Consider 13 crystals of space group R3m that contain phosphorus. Using rSCAN in VASP, we calculate the band gap candidate by candidate until one reaches 1.223 eV within 0.070 eV. The calculations were done on structures relaxed beforehand with a separate method, PBE.

For each candidate we already know the mean atomic mass, as shown in the following table.

| candidate | mean atomic mass (u) |
|---|---|
| AlGaSbP | 62.4 |
| AlGaIn2P4 | 56.3 |
| Ga2AsP | 61.3 |
| Al5As2P3 | 37.8 |
| In5AsP4 | 77.3 |
| In5Sb2As2P | 99.8 |
| GaTlAsP | 95.0 |
| Ga5Sb4P | 86.7 |
| In2AsP | 83.9 |
| Al2Ga3Sb3P2 | 69.0 |
| Al5Sb4P | 65.3 |
| B2PN | 16.7 |
| Al2AsP | 40.0 |

For crystals of space group R3m that contain phosphorus, earlier results indicate that mean atomic mass and band gap mostly run against each other. A higher mean atomic mass tends to mean a smaller value of band gap, and we let this steer the search.

1. Beginning with Al5As2P3, we find 1.700 eV.
2. We are above the target and therefore move to a higher mean atomic mass. For Ga2AsP, at 61.3 u, we find 1.135 eV.
3. Joining the last two results by a straight line, we expect the target near a mean atomic mass of 57.6 u. The closest remaining candidate is AlGaIn2P4, at 56.3 u, which yields 1.183 eV.

This is the crystal we were looking for, and it took three runs to find it.